# Finding the biaxial strain in the (111) plane that gives W (bcc) a target volume per atom

This workflow looks for the biaxial strain in the (111) plane that brings the volume per atom of W (bcc) to 16.21 Å³, with a tolerance of 0.04 Å³. The calculations use r2SCAN in the unnamed plane-wave code. Calculations are possible at -2, -1, 0, +1 and +2 %. Settings in between these values are not covered.

A first run is made at +1 %. It gives 16.09 Å³. Because stretching a crystal usually gives it more volume, and the value so far is too low, the workflow moves to +2 %. This run gives 16.29 Å³. At this point the search stops with no match. The results for +1 % and +2 % enclose the target of 16.21 Å³, but both lie outside the tolerance, and no setting exists between them. The closest result belongs to +2 %, which gives 16.29 Å³. A straight line through the two results meets the target at about +1.6 %.